The search covers 10 films that contain nitrogen and looks for an electron affinity of 4.18 eV, allowing 0.07 eV. Candidates are calculated singly with r2SCAN, using the unnamed plane-wave code. The following table gives the band gap of the candidates, taken from calculations made earlier.

| candidate | crystal structure | film | band gap (eV) |
|---|---|---|---|
| ZnGeN2(11-20) | R3m | 4.8 Å | 0.79 |
| CdSiN2(010) | Pna2_1 | 10.0 Å | 1.79 |
| InBSbN(11-20) | R3m | 3.6 Å | 1.68 |
| AlGa2P2N(010) | – | 12 Å, N at the surface | 0.16 |
| Al2In2P3N(11-20) | P3m1 | 7.7 Å | 1.46 |
| MgGeN2(11-20) | P3m1 | 6.4 Å | 1.46 |
| BN(10-10) | wurtzite | 4.4 Å | 5.03 |
| ScAlIn2N4(010) | Cm | 8.5 Å | 1.48 |
| In3P2N(11-20) | P3m1 | 3.9 Å | 1.92 |
| AlGaAsN(11-20) | P3m1 | 9.0 Å | 0.35 |

Earlier results for films that contain nitrogen indicate that a larger band gap mostly goes with a smaller electron affinity, and the workflow uses this to choose among the candidates. For ScAlIn2N4(010), the first crystal calculated, the electron affinity is 3.48 eV. The result falls short of the target, so the search moves to ZnGeN2(11-20), whose band gap of 0.79 eV is smaller. It gives 4.96 eV. This is too high, so the next candidate should have a larger band gap. The choice is Al2In2P3N(11-20), whose band gap is 1.46 eV, and it gives 4.15 eV. With this value the crystal meets the requirement, and no further candidates need to be calculated.